GaP (zinc blende): adjusting the share of Ga replaced by Al to reach a given lattice parameter a

In this exercise we ask at which share of Ga replaced by Al the lattice parameter a of GaP (zinc blende) reaches 5.5587 Å, within 0.0020 Å. We answer the question with revPBE calculations in GPAW 26.7.0. The set of possible settings is fixed: runs can be made at 0, 25, 50, 75 and 100 %, but not at any other value.

At 25 %, where we start, the calculation gives 5.5673 Å. That is above the target, but one point is not enough to know in which direction to move. A second run at 0 % gives 5.5772 Å. A linear estimate from the last two runs puts the target at roughly 47 %. The nearest setting available is 50 %, which gives 5.5576 Å. This result is within the tolerance, which completes the search.